At which share of Sn replaced by Ge does the band gap of SnC (wurtzite) reach 2.321 eV, within 0.030 eV? Calculations with LDA in GPAW answer this. Calculations can be run at 0, 16.7, 50, 83.3 and 100 % and at no other settings.

Starting at 16.7 %, the result is 1.443 eV.

To find the direction from a result that is too low, a second run is made at 0 %, giving 1.179 eV.

From a straight line through the last two results, the target lies near 72 %. At 83.3 %, the closest available setting, the result is 2.233 eV.

The last step moved toward the target without reaching it. At 100 %, further on, the result is 2.306 eV.

The run at 100 % gives 2.306 eV, which meets the target of 2.321 eV. The search took four runs.